We want the strain along [001] under uniaxial stress at which Y4Sc3InN8 (P2/m) has a volume per atom of 12.85 Å³, within 0.02 Å³. To find it, runs are made with PBEsol in VASP 6.6.1. The choice of settings is limited to -2, -1, 0, +1 and +2 %, and no further values can be calculated.

A first calculation at 0 % yields 12.91 Å³. As things stand the result is too high. We know that stretching a crystal usually gives it more volume, and this points towards -2 %. That setting gives 12.76 Å³. A linear estimate from the last two runs puts the target at roughly -0.8 %. We therefore run at -1 %, the closest available setting, and obtain 12.84 Å³. The result falls within the tolerance, so no further runs are needed. In all, three runs were made.